# Reaching a target mean nearest-neighbour distance in LaScO3 (P3m1) by adjusting the pressure

We seek the pressure at which LaScO3 (P3m1) has a mean nearest-neighbour distance of 2.167 Å, to within 0.001 Å. The answer comes from PBEsol calculations run in Quantum ESPRESSO. Runs can be carried out at 0, 2, 4 and 8 GPa, and at no other setting.

Starting at 0 GPa, the calculation returns 2.177 Å. So far the value is too high. The relevant fact is that pressure usually brings the atoms closer together. Accordingly, 4 GPa is tried next. Its result is 2.167 Å. With this value the target is reached within the tolerance. The search is complete.